For Zr3HfC4 (Pm-3m), we vary the strain along [111] under uniaxial stress and calculate the mean nearest-neighbour distance with r2SCAN in VASP 6.6.1 until it meets 2.3509 Å, within 0.0009 Å. The search is limited to the settings -2, -1, 0, +1 and +2 %.

At 0 %, the first calculation yields 2.3465 Å.

The value so far is too low. Since stretching a crystal usually moves its atoms apart, the search moves to +2 %, which gives 2.3563 Å.

A straight line through the last two runs reaches the target at about +0.9 %. The nearest available setting is +1 %, which gives 2.3512 Å.

This value falls within the tolerance, and the search concludes.